Searching crystals that contain silicon for a given Young's modulus

The task is to find, among 9 crystals that contain silicon, a crystal with a Young's modulus of 102 GPa within 10 GPa. We use rigid-ion Morse in LAMMPS and treat the candidates one by one. For each candidate, the mean nearest-neighbour distance is already known from previous calculations. The table collects these values.

| candidate | structure | mean nearest-neighbour distance (Å) |
|---|---|---|
| SnSiO4 | P6_3mc | 1.6619 |
| SiGe3Sn4O16 | Immm | 1.8932 |
| Mg5ZnSi2O10 | C2/m | 1.7941 |
| SiSn3O8 | P2/m | 1.9401 |
| Zr2SiSnO8 | P-1 | 1.9301 |
| TiSi2Ge4SnO16 | Pmm2 | 1.8619 |
| TiSiO4 | P-3m1 | 1.6753 |
| Li2Al2Si3GeO12 | P1 | 1.6713 |
| Ti2SiGeO8 | Immm | 1.8675 |

Among crystals that contain silicon, a larger mean nearest-neighbour distance mostly goes with a higher Young's modulus, as earlier results show. The search uses this relation to choose its candidates.

We begin with Mg5ZnSi2O10, which gives 185 GPa. We are above the target and move to TiSiO4, whose mean nearest-neighbour distance of 1.6753 Å is smaller. This gives 96 GPa. Here the result agrees with the target of 102 GPa, which identifies this crystal as the one sought.